**Which of the crystals of four elements has the wanted band gap**

The question is which of the 10 crystals of four elements reaches a band gap of 2.1 eV within 0.1 eV. Each candidate gets its own calculation with LAK in VASP 6.6.1. The structures were not relaxed with the method used here. They were relaxed with PBEsol first.

The mean atomic mass of each candidate is already known:

| candidate | mean atomic mass (u) |
|---|---|
| Mg2HfSnO6 (R3) | 44 |
| Zn3Pb2SeS4 (R3m) | 82 |
| Zn3Hg3Se5S (P3m1) | 102 |
| TaNiSiGe (Pmn2_1) | 85 |
| CaTa3Pb2O9 (P4/mmm) | 76 |
| Ba2TaInO6 (P4/mmm) | 67 |
| SrSn2PbO6 (I-42m) | 63 |
| Ca3BiPO8 (R3m) | 38 |
| VPb2BiO6 (Pmm2) | 77 |
| TaPb2BiO6 (Fm-3m) | 90 |

Among crystals of four elements, those with a higher mean atomic mass mostly have a smaller band gap. Earlier results show this. The search uses it. Zn3Hg3Se5S goes first and gives 0.2 eV. The result is below the target, so a crystal with a lower mean atomic mass comes next. This is CaTa3Pb2O9, with 76 u. Its result is 0.0 eV. This is a step away from the target, contrary to the rule of thumb. The mean atomic mass of CaTa3Pb2O9 did not predict it well. The search continues. Since the value lay below the target, the next candidate was Ca3BiPO8, which has a lower mean atomic mass of 38 u, and its calculation returned 2.1 eV. This is the crystal sought. The search took three runs.